This report follows a search among 10 crystals that contain zinc. The target is a transverse speed of sound of 2.06 km/s within 0.04 km/s, and we calculate each candidate with WC in SIESTA 5.4.2. The table below lists the mean atomic mass of each candidate, which is already known.

\begin{tabular}{lr}
\hline
candidate & mean atomic mass (u) \\
\hline
ZnO (zinc blende) & 40.69 \\
MgZnO2 (Pmc2\_1) & 30.42 \\
Zn3Au (P-6m2) & 98.28 \\
ZnCdO2 (Cm) & 52.45 \\
Zn3CdO4 (P-43m) & 46.57 \\
Zn4TeSe2S (Pmm2) & 72.39 \\
MgZn2Se3 (I-4m2) & 65.33 \\
ZnCd3S4 (P-43m) & 66.36 \\
TiZn2PbO6 (R3) & 48.18 \\
ZrZnCu2 (Heusler) & 70.92 \\
\hline
\end{tabular}

For crystals that contain zinc, earlier results show that the transverse speed of sound mostly falls as the mean atomic mass rises, with a higher mean atomic mass giving a lower transverse speed of sound. This steers the search.

Our first calculation, for ZnO, yields a transverse speed of sound of 2.57 km/s. The last value lies above the target, so the next candidate needs a higher mean atomic mass. We choose ZnCd3S4 (66.36 u), which gives 2.09 km/s. The result identifies this crystal as the one sought, which completes the search.